## Adjustment of the density of TiTa6 (R-3) by biaxial strain in the (0001) plane

The aim is to determine the biaxial strain in the (0001) plane for which TiTa6 (R-3) attains a density of 14.79 g/cm³, within a tolerance of 0.01 g/cm³. The calculations are carried out in UPET with PET-OMat-S. Calculations are available only at the following settings: 0, +0.75, +1.5 and +2.25 %.

The search begins at 0 %, where the result is 14.87 g/cm³.

So far the result is too high. It is known that stretching a crystal usually lowers its density. The search therefore moves to +0.75 %, which yields 14.79 g/cm³. This lies within the tolerance around the target of 14.79 g/cm³, and the search ends after two runs.